This section describes a search among 12 films with (010) faces for one whose minimum direct gap equals 1.6 eV, within 0.1 eV. Each candidate is calculated individually with PBEsol in the unnamed code.

Earlier calculations provide the mean nearest-neighbour distance for every candidate, as summarised in the following table.

```
candidate         crystal structure    film  mean nearest-neighbour distance (Å)
AlGaIn3P5(010)                   Cm   4.0 Å                                 2.36
Ga2In2BiP3(010)                  Cm   4.1 Å                                 2.40
In5Sb2AsP2(010)                  Cm   6.5 Å                                 2.61
CsCN(010)                      Amm2  11.5 Å                                 1.86
Cd4PbS5(010)                   C2/m   3.9 Å                                 2.48
YNbO4(010)                     C2/c  10.9 Å                                 1.93
Sc2GeTe3Se(010)                Imm2  11.6 Å                                 2.70
TiO2(010)                      Pnma   5.6 Å                                 1.80
Pb5Te2Se2S(010)                 R3m   8.8 Å                                 2.86
MgZnO2(010)                    C2/m   7.5 Å                                 2.03
GeSnSb2Te5(010)                  Cm  12.2 Å                                 2.84
ZnHg3Te2Se2(010)                 Cm  10.9 Å                                 2.57
```

Among films with (010) faces, a larger mean nearest-neighbour distance has mostly been found together with a smaller minimum direct gap in earlier results, and the search is directed accordingly.

The first calculation is carried out for YNbO4(010) and yields a minimum direct gap of 3.4 eV.

The value lies above the target. The search therefore moves to Ga2In2BiP3(010), whose mean nearest-neighbour distance of 2.40 Å is larger, and obtains 1.5 eV.

With this result the search is complete after two runs. The crystal matches 1.6 eV within the tolerance.